### Crystals that contain chlorine: finding a crystal by its band gap

We have 9 crystals that contain chlorine. We want one whose band gap is 0.837 eV, give or take 0.100 eV. Candidates are calculated one by one with LDA in VASP. Earlier calculations give the formation energy of each candidate. They are listed below.

```
candidate	formation energy (eV/atom)
K2MoCl6 (Fm-3m)	-1.59
SrCl2 (fluorite)	-2.73
CuSbCl4 (P2/m)	-0.83
Ba2Cl2O (Ibam)	-2.89
Na6Cr2BrClO8 (P4mm)	-2.10
Li2PCl5 (I4/m)	-1.22
Rb4CaCd3Cl12 (Im-3m)	-1.82
CsPbCl3 (cubic perovskite)	-1.64
CsRbGa2BrCl5 (Imm2)	-1.56
```

Among crystals that contain chlorine, a higher formation energy mostly goes with a smaller band gap. We use this to choose the next candidate.

Start with CsPbCl3. The calculated band gap is 1.522 eV.

That is too high. So we pick a crystal with a higher formation energy: Li2PCl5, whose formation energy is -1.22 eV/atom. It gives 0.486 eV.

The last two results, joined by a straight line, point to a formation energy of roughly -1.36 eV/atom. Next: CsRbGa2BrCl5 (-1.56 eV/atom), result 0.782 eV.

This crystal meets the target of 0.837 eV. The search is complete.